**Search of crystals that contain yttrium for a wanted effective electron mass**

The question was which of 12 crystals that contain yttrium has an effective electron mass of 0.42 mₑ, within 0.02 mₑ. The effective electron mass was calculated with PBEsol in VASP, for one candidate at a time.

The table below gives the minimum direct gap for each candidate, as obtained in earlier calculations.

| candidate | minimum direct gap (eV) |
|---|---|
| LaYIn2O6 (P4/mmm) | 2.06 |
| Y2ScGaN4 (P2/m) | 0.42 |
| CsYTe2 (R-3m) | 1.85 |
| Y2ScInN4 (I-4m2) | 0.73 |
| Y2ZrO5 (Pnma) | 3.92 |
| YAlN2 (I4_1/amd) | 1.04 |
| Y2CdSe4 (spinel) | 0.49 |
| YScTaNbO8 (P2) | 3.90 |
| Li3YBr6 (Fm-3m) | 2.95 |
| Y2ScInN4 (R-3m) | 1.42 |
| Y3Al2GaN6 (P3m1) | 1.74 |
| LuYAl2O6 (P2_1/c) | 2.82 |

The candidates were chosen with the help of earlier results for crystals that contain yttrium, in which a larger minimum direct gap mostly goes together with a larger effective electron mass.

For LuYAl2O6, the first candidate, the effective electron mass came out as 0.38 mₑ. Too low a result was obtained, and the next candidate, Li3YBr6, was picked for its larger minimum direct gap of 2.95 eV. Its result is 0.43 mₑ. The tolerance is met, so this is the crystal that was being looked for.